Among 13 films that contain tellurium, we looked for a crystal with an electron affinity of 3.721 eV, within 0.050 eV. Each candidate was calculated separately with r2SCAN in the unnamed code. All structures used here had first been relaxed with PBE. The table below gives the band gap for each candidate, taken from calculations made earlier.

```
candidate            crystal structure                     film  band gap (eV)
K6Au6Ge3Te4Se8(010)                  –  10 Å, Te at the surface            1.6
Cd6TeSe2S3(10-10)                 P31m                   13.0 Å            1.7
CdHgTeSe(11-20)                   P3m1                   11.4 Å            1.1
Zn4Te2SeS(010)                      Cm                   10.4 Å            2.2
CdHg4TeSe4(010)                   Imm2                    9.0 Å            0.8
ReMoTe2S2(110)                    Imm2                   10.2 Å            0.2
Ge2BiSbTe5(010)                     Cm                   12.3 Å            0.7
Cd5Te4Se(010)                      R3m                    9.3 Å            1.7
CdSnTe3(11-20)                     R3m                    8.9 Å            1.0
Sn4PbTe2S3(11-20)                  R3m                    8.6 Å            1.1
PdTe2(001)                        Pa-3                    6.8 Å            0.3
Cd3TeS2(11-20)                   P-3m1                    4.0 Å            2.3
AlAgTe2(11-20)                    R-3m                    8.2 Å            2.5
```

Previous results for films that contain tellurium pointed to a smaller electron affinity in those with a larger band gap, and this served as the guide for the search.

The calculation for the first candidate, CdSnTe3(11-20), gave 4.043 eV.

That was too high, so a crystal with a larger band gap came next: K6Au6Ge3Te4Se8(010), whose band gap was 1.6 eV. It gave 3.697 eV.

This crystal met the requirement, and no further candidates were checked.